## Screening films with (11-20) faces for a chosen electron affinity

Aim: find which of 16 films with (11-20) faces reaches an electron affinity of 2.41 eV, give or take 0.06 eV. Method PBE, program VASP, one crystal at a time. Table of band gap for the candidates, taken from earlier calculations:

\begin{tabular}{lrrr}
\hline
candidate & crystal structure & film & band gap (eV) \\
\hline
AlP(11-20) & wurtzite & 15.5 Å & 1.905 \\
SiGe2Sn(11-20) & R3m & 8.4 Å, H-capped & 0.938 \\
In5SbAsP3(11-20) & R3m & 8.7 Å & 0.944 \\
Mg2PCl(11-20) & P3m1 & 9.9 Å & 1.500 \\
YAl2InN4(11-20) & P3m1 & 8.5 Å & 1.305 \\
Al2GaIn2As5(11-20) & R3m & 4.2 Å & 1.712 \\
ZnS(11-20) & R3m & 5.8 Å & 2.590 \\
Sn2Pb3SeS4(11-20) & R3m & 6.4 Å & 0.522 \\
AgBiS2(11-20) & R-3m & 4.0 Å & 1.416 \\
ZnTe(11-20) & wurtzite & 4.4 Å & 2.673 \\
GaInSbP(11-20) & R3m & 8.6 Å & 0.848 \\
AlGaSbAs(11-20) & P3m1 & 8.4 Å & 1.203 \\
AgSnTeSe(11-20) & R3m & 8.4 Å & 0.252 \\
LiMgH3(11-20) & R3c & 7.4 Å & 2.981 \\
AuGe2SbTe5(11-20) & P3m1 & 4.2 Å & 0.297 \\
GaP(11-20) & wurtzite & 5.8 Å & 1.152 \\
\hline
\end{tabular}

Earlier results for films with (11-20) faces show that those with a larger band gap mostly have a smaller electron affinity. I use this to choose the next candidate. I start with AuGe2SbTe5(11-20): 3.99 eV. Above target, so I go to ZnS(11-20), with a larger band gap of 2.590 eV, and get 3.55 eV. Since the value is too high, I pick LiMgH3(11-20), whose band gap is larger at 2.981 eV. Result: 2.39 eV. This is the crystal I was looking for, and the search ends after three runs.